**Selecting a crystal from crystals of three elements by its electronic permittivity**

Which of 10 crystals of three elements has an electronic permittivity of 6.683, to within 0.100? To answer this, the electronic permittivity is calculated candidate by candidate with PBEsol, using Quantum ESPRESSO. The crystal structures were taken from an earlier relaxation with LDA.

The table below gives, for each candidate, the minimum direct gap obtained in earlier calculations.

| candidate | structure | minimum direct gap (eV) |
|---|---|---|
| InAlN2 | R-3m | 2.4 |
| LiAlO2 | R-3m | 6.9 |
| BaTiO3 | R3m | 2.4 |
| AlAgO2 | R-3m | 2.2 |
| ScInN2 | R-3m | 2.7 |
| BaZrO3 | cubic perovskite | 3.4 |
| BaTiO3 | P4mm | 2.1 |
| BaTiO3 | cubic perovskite | 1.9 |
| BaTiO3 | Amm2 | 2.3 |
| MgZnO2 | P4/mmm | 3.2 |

In earlier results for crystals of three elements, those with a larger minimum direct gap have mostly shown a lower electronic permittivity, and the selection of candidates relies on this.

The calculation for AlAgO2, the first candidate, yields 5.643.

Since the result lies below the target, we turn to a crystal with a smaller minimum direct gap, namely BaTiO3 (cubic perovskite) at 1.9 eV. It gives 6.736.

This lies within the tolerance around the target of 6.683, so this crystal is the one sought, found after two runs.